On the biaxial strain in the (001) plane required for a chosen volume per atom in NiS (rock salt)

The task is to determine the biaxial strain in the (001) plane that brings the volume per atom of NiS (rock salt) to 13.22 Å³ ± 0.03 Å³, by calculations with CHGNet 0.3.0 in the chgnet package. Only the settings -1, -0.5, 0, +0.5 and +1 % can be computed.

The search begins at 0 %, which gives 13.14 Å³. It is established that stretching a crystal usually gives it more volume. With the value so far too low, the search continues at +1 %. The result is 13.42 Å³.

By a linear estimate from the two most recent runs, the target lies at about +0.29 %. At +0.5 %, the nearest available setting, the result is 13.23 Å³. This meets the tolerance. The search is complete.